Among 10 crystals of space group Cm, one is sought whose effective hole mass equals 0.206 mₑ within 0.040 mₑ. Each candidate is calculated in turn with PBE in the unnamed code.

For each candidate, the minimum direct gap has already been calculated. These values are given in the table that follows.

| candidate | minimum direct gap (eV) |
|---|---|
| Cd2Pb3Te3Se2 | 1.267 |
| Cd5Se2S3 | 0.736 |
| AlGaIn2Se6 | 0.853 |
| GePb4Te2Se3 | 0.485 |
| Na4SiGeO6 | 3.553 |
| Zn6Al3GaO12 | 1.475 |
| Zn3PbTe2SeS | 1.189 |
| Ba4Cu2Se3O3 | 0.504 |
| GaAlP2 | 1.588 |
| AlGaIn2S6 | 1.329 |

In earlier results for crystals of space group Cm, those with a larger minimum direct gap mostly had a larger effective hole mass. The search relies on this trend when choosing candidates. The first candidate is AlGaIn2Se6, whose effective hole mass comes out as 0.921 mₑ. Since the result is above the target, a crystal with a smaller minimum direct gap is chosen next. This is Ba4Cu2Se3O3, whose minimum direct gap is 0.504 eV, and its result is 0.339 mₑ. The value exceeds the target. The next choice is GePb4Te2Se3, which has a smaller minimum direct gap of 0.485 eV, and the calculation gives 0.211 mₑ. For GePb4Te2Se3, the result of 0.211 mₑ agrees with 0.206 mₑ within the tolerance, completing the search after three runs.